Biaxial strain in the (001) plane and the density of VC (rock salt)

Calculations with GFN1-xTB, performed in tblite, are used to determine the biaxial strain in the (001) plane at which VC (rock salt) attains a density of 5.90 g/cm³, within 0.01 g/cm³. No settings other than -1.6, -0.8, 0, +0.8 and +1.6 % are accessible to calculation.

At +1.6 %, the first run yields 5.83 g/cm³. At this stage the result was too low. It is known that stretching a crystal usually lowers its density. Accordingly, the search moved to 0 %, where the calculated value was 5.97 g/cm³. A straight line through the last two runs reaches the target at about +0.80 %. The nearest available setting, +0.8 %, gives 5.90 g/cm³. As this is within the tolerance of the target value, no further runs were made. The search required three runs.

The runs described above are listed in the following table in the order in which they were carried out.

```
strain (%)  density (g/cm³)
1.6                    5.83
0                      5.97
0.8                    5.90
```